## Finding the thickness of a film with (100) faces that gives Mn2AlB2 (Cmmm) a set net spin moment per atom

Task: find the thickness of a film with (100) faces at which the net spin moment per atom of Mn2AlB2 (Cmmm) reaches 0.631 μB within 0.010 μB, using PBE calculations in the unnamed code. Runs are possible only at 5.8, 7.2, 8.7 and 10.1 Å.

The run at 8.7 Å comes out at 0.583 μB. Too low, so a probe at 5.8 Å follows and gives 0.754 μB. Bracketed by 5.8 Å and 8.7 Å, the target is sought at 7.2 Å, which gives 0.637 μB. This matches 0.631 μB within the tolerance. The search ends after three runs.

Here are the runs in the order they were carried out.

| thickness (Å) | net moment per atom (μB) |
|---|---|
| 8.7 | 0.583 |
| 5.8 | 0.754 |
| 7.2 | 0.637 |